The goal is the pressure that brings the onset of strong absorption of Sc2Ge2O7 (C2/m) to 10.420 eV, with a tolerance of 0.020 eV. The runs use r2SCAN (shifted to the r2SCAN50 gap) in VASP. The available runs cover 0, 3, 6, 9 and 12 GPa and no other settings.

The search begins at 0 GPa, with a result of 10.042 eV. The opening run at the extreme setting falls short of the target. This leaves settings on one side only, and 6 GPa comes next, with a result of 10.242 eV. From a linear estimate on the last two points, the target lies at about 11.3 GPa. The run at the nearest setting, 12 GPa, gives 10.410 eV. The target of 10.420 eV is met within the tolerance, so no further run is needed.